Among 12 crystals that contain magnesium, one with a minimum optical phonon frequency of 53 cm⁻¹ to within 5 cm⁻¹ is sought. Candidates are calculated one after another, using PBE in the unnamed plane-wave code. Values of bulk modulus for the candidates, as obtained in earlier calculations, are collected below.

```
candidate           bulk modulus (GPa)
Mg4SiSn3As8 (P3m1)               44.36
Mg6Zn2CN (P4/mmm)                64.83
MgZn2Cd2S5 (R3m)                 58.29
Mg2Cd4TeS5 (P3m1)                49.21
MgTiTlAg (F-43m)                 75.91
MgGeN2 (P3m1)                   127.21
MgAl2As2 (R-3m)                  59.97
K2MgMnF6 (C2/m)                  51.80
MgPb2Te2Se (P-3m1)               43.76
MgZrTlAg (F-43m)                 77.55
Mg2PbSe2S (P-3m1)                58.40
Mg2SiSnO6 (R3)                  154.77
```

The selection relies on a trend seen in earlier results for crystals that contain magnesium: a higher bulk modulus mostly accompanies a higher minimum optical phonon frequency.

Mg2Cd4TeS5 is calculated first. Its minimum optical phonon frequency is 26 cm⁻¹. With the value too low, the next choice is Mg6Zn2CN, whose bulk modulus of 64.83 GPa is higher. The calculation gives 93 cm⁻¹. A linear estimate from the last two results puts the target near a bulk modulus of 55.50 GPa. The nearest remaining candidate is MgZn2Cd2S5 (58.29 GPa), which yields 35 cm⁻¹. Since the value falls short of the target, the search moves to a higher bulk modulus and takes MgAl2As2 (59.97 GPa). Its result is 81 cm⁻¹. Since the value exceeds the target, the search moves to a lower bulk modulus and takes Mg2PbSe2S (58.40 GPa). Its result is 62 cm⁻¹. The bulk modulus of the wanted crystal is expected to lie between 58.29 GPa and 58.40 GPa, according to the results to date and the rule that guided the search. No untried candidate falls within these bounds, so the search ends here. The closest value, 62 cm⁻¹, was obtained for Mg2PbSe2S.